For In4As3P (R3m), the question was at which strain along [11-20] under uniaxial stress its volume per atom would equal 29.016 Å³, to within 0.030 Å³. Runs with MACE-MPA-0 in MACE 0.3.16 were made to answer it. Runs could be performed only at -2.4, -1.2, 0, +1.2 and +2.4 %.

The search began at -2.4 %, which gave 28.632 Å³. At this stage the result was too low. It is known that stretching a crystal usually gives it more volume, so the search moved to 0 %. There the value was 28.898 Å³. A linear estimate from the last two runs put the target at about +1.1 %, so the next run was made at the nearest available setting, +1.2 %. It gave 29.021 Å³. With 29.021 Å³ at +1.2 %, the target was met, after three runs.